Task: find the share of Mo replaced by Nb that gave Mo (bcc) a volume per atom of 15.970 Å³, to within 0.100 Å³. The calculations were done with LDA in Quantum ESPRESSO 7.5. Runs could be carried out only at 0, 25, 50, 75 and 100 %, so the search was restricted to these settings.

Starting at 75 %, we found 16.512 Å³.

As the first value was too high and its trend unknown, a second run was made at 50 %, which gave 16.009 Å³.

This fell within the tolerance, so the search was complete after two runs.